The question is at which biaxial strain in the (001) plane the in-plane stress of LaP (rock salt) reaches 5.4 GPa, within 0.6 GPa. I answered it with calculations using PBE+D3(BJ) in CP2K 2026.2. Runs were only possible at -3, -1.5, +1.5 and +3 %, so the answer is limited to those points.

The first run, at +1.5 %, gives 2.8 GPa. So far the result is too low, and more stretching needs more tensile stress. That points to +3 %, and running it gave 5.0 GPa. That matches 5.4 GPa within tolerance, so the search is done.